We search 13 crystals that contain aluminium for a band gap of 1.31 eV within 0.10 eV, computing one candidate at a time with AM05 in Quantum ESPRESSO 7.5. The structures come from an earlier relaxation with r2SCAN, not with the method used here.

The table below lists the mean atomic mass of every candidate, which is already known.

| candidate | mean atomic mass (u) |
|---|---|
| CaAlBiO (P6_3mc) | 73.0 |
| Hf2NbAlO8 (I-4) | 50.4 |
| AlGa2Ag3O6 (C2/m) | 48.8 |
| TiAl2PbO6 (I-42m) | 40.5 |
| Y3Al3Ga2N8 (Pm) | 37.4 |
| Al2SiGeO7 (Cm) | 24.2 |
| Hf5Al2C3 (R-3m) | 98.2 |
| HfAl2PbO6 (I-42m) | 53.6 |
| Ba6AlGaO10 (I-42m) | 60.0 |
| AlBP2 (P-4m2) | 24.9 |
| AlIn3Sb2As2 (C2) | 95.6 |
| CaAlPO (P6_3mc) | 28.5 |
| AlGaFe2Co4 (P4/mmm) | 55.5 |

Past results for crystals that contain aluminium guide the search. In these crystals a higher mean atomic mass mostly means a smaller band gap.

First you compute Hf5Al2C3 and get 0.00 eV. Too low, so you choose CaAlBiO, whose mean atomic mass is lower at 73.0 u. The calculation gives 0.77 eV. A straight line through the last two results puts the target at a mean atomic mass of about 55.3 u. Of the candidates left, AlGaFe2Co4 comes nearest with 55.5 u, and it gives 0.00 eV. The result for AlGaFe2Co4 moves away from the target, against the rule of thumb, so the mean atomic mass is not all that counts. The search continues. To raise the value, you take CaAlPO, with a lower mean atomic mass (28.5 u), and obtain 2.26 eV. A linear estimate from the last two results points to a mean atomic mass near 39.8 u. The closest remaining candidate is TiAl2PbO6 (40.5 u), which yields 0.88 eV. Joining the last two results by a straight line, you expect the target at a mean atomic mass of about 36.8 u. You pick Y3Al3Ga2N8, at 37.4 u, and get 1.31 eV. That matches the target of 1.31 eV, and the search ends after six runs.